## Searching crystals of four elements for a given effective hole mass

The aim is to find, among 10 crystals of four elements, one with an effective hole mass of 0.565 mₑ (tolerance 0.070 mₑ). Each candidate is calculated in turn with LDA in SIESTA 5.4.2. Structures were not relaxed at this level but taken from a PBEsol relaxation. Earlier calculations give the following band gaps for the candidates:

```json
[
  {"candidate": "YAlGa2N4", "structure": "Pm", "band gap (eV)": 1.342},
  {"candidate": "Hf2TiSiO8", "structure": "Cmm2", "band gap (eV)": 2.021},
  {"candidate": "Sc2GaInS6", "structure": "Cm", "band gap (eV)": 1.296},
  {"candidate": "Ba2YInSe5", "structure": "Cmc2_1", "band gap (eV)": 1.006},
  {"candidate": "ScTaSn2O6", "structure": "Pmm2", "band gap (eV)": 1.951},
  {"candidate": "Zn6TeSe4S", "structure": "P3m1", "band gap (eV)": 0.452},
  {"candidate": "Zr2HfSnSe8", "structure": "I-4", "band gap (eV)": 0.344},
  {"candidate": "MgZn6CdO8", "structure": "Cm", "band gap (eV)": 0.919},
  {"candidate": "Mg2SiSnO6", "structure": "R3", "band gap (eV)": 3.464},
  {"candidate": "Na2TaNbO6", "structure": "C2", "band gap (eV)": 3.817}
]
```

The choice is guided by earlier results for crystals of four elements, where a larger band gap mostly came with a larger effective hole mass.

YAlGa2N4 first: 1.721 mₑ. That is above target. Next is Zr2HfSnSe8, with a smaller band gap of 0.344 eV. Result: 0.354 mₑ. Fitting a line through the last two results gives a band gap of roughly 0.498 eV. Of the remaining crystals, Zn6TeSe4S comes closest with 0.452 eV, and gives 0.273 mₑ. Contrary to the rule of thumb, Zn6TeSe4S lands further from the target, so more than band gap matters. Since the value is too low, a larger band gap is needed. MgZn6CdO8, with 0.919 eV, gives 0.521 mₑ. That is close enough to 0.565 mₑ to be within the tolerance, so this crystal is the one sought.